ScGaS3 (R3c): share of Sc replaced by Al for a specified volume per atom

Goal: a volume per atom of 19.76 Å³ for ScGaS3 (R3c), within 0.10 Å³, set by share of Sc replaced by Al. All runs are PBE calculations in VASP 6.6.1. Calculations can be set up at 0, 25, 50, 75 and 100 % and at no other settings.

At 75 %, the result is 18.63 Å³. The first value was too low. A run at 50 %, made to find the direction, gives 19.19 Å³. A linear estimate from the last two runs puts the target at about 25 %. The run at 25 %, the closest setting, gives 19.79 Å³. The result lies within the tolerance, and no further runs are needed.